# Identifying a crystal with the required formation energy among crystals that contain tantalum

The aim is to identify which of 13 crystals that contain tantalum has a formation energy of -0.699 eV/atom, within 0.100 eV/atom. The formation energy is calculated for one candidate at a time, using PBEsol in VASP 6.6.1.

For all candidates, the mean nearest-neighbour distance has already been calculated. The values are collected below.

```
candidate  structure  mean nearest-neighbour distance (Å)
ZrTaSiC          R3m                                 2.34
LaScTa2O8        I-4                                 1.96
Ta6SnSb         Pm-3                                 2.70
ZrTaC2        P4/nmm                                 2.22
TaW2N3            Cm                                 2.18
Ta2Co9Mo        R-3m                                 2.45
TaNbP2O8          Pm                                 1.80
Na2TaNbO6       P4/m                                 2.08
TaNbAl2O8       Imm2                                 1.90
TaNb2VO8        Cmm2                                 2.00
TaSi5Ge6        Pmm2                                 2.41
Ta2MoN3        P-6m2                                 2.20
TaNbAs2O8         Pm                                 1.91
```

For crystals that contain tantalum, previous results indicate that the formation energy is mostly higher where the mean nearest-neighbour distance is larger. The next candidate is chosen on this basis.

The first candidate is LaScTa2O8, whose formation energy comes out as -3.219 eV/atom.

As the result is too low, a candidate with a larger mean nearest-neighbour distance is taken next. For Ta2Co9Mo (2.45 Å), the calculation gives -0.222 eV/atom.

Fitting a straight line to the last two points gives a mean nearest-neighbour distance of roughly 2.37 Å for the target. Among the candidates left, ZrTaSiC, with 2.34 Å, is closest. Its result is -0.608 eV/atom.

This crystal meets the criterion, and no further candidates need to be examined.